# Matching a set minimum direct gap within a group of crystals that contain tellurium

Search over 12 crystals that contain tellurium for a minimum direct gap of 1.305 eV within 0.060 eV. Method: TASK in VASP, one candidate per run. Each structure was first relaxed with PBEsol. Candidates with their known mean atomic mass:

```
candidate,mean atomic mass (u)
Hf2TeN2 (Immm),102.5
GaInCdTe4 (I-4),115.3
ZnPb4Te4Se (R3m),148.4
Cd5Te2Se2S (R3m),100.7
GaAgHg2Te4 (I-4),136.1
LiAgTe (half-Heusler),80.8
MgGaInTe4 (I-4),102.7
GaCuHg2Te4 (I-4),130.6
Tl2HgSiTe4 (I-42m),143.5
Zn5Te2Se2S (R3m),77.2
LiGaHg2Te4 (I-4),123.5
GaInHgTe4 (I-4),127.9
```

In earlier results for crystals that contain tellurium, mean atomic masses and minimum direct gaps mostly move in opposite directions, a higher mean atomic mass going with a smaller minimum direct gap. This guides the choice. The first candidate is Cd5Te2Se2S, with a minimum direct gap of 1.394 eV. Too high, hence MgGaInTe4, with mean atomic mass 102.7 u, which is higher. It gives 2.215 eV. MgGaInTe4 moves away from the target, so mean atomic mass is not the only factor. Continuing. To come down, the search turns to a higher mean atomic mass: Tl2HgSiTe4 (mean atomic mass 143.5 u) yields 1.279 eV. The answer is Tl2HgSiTe4, at 1.279 eV, found in three runs.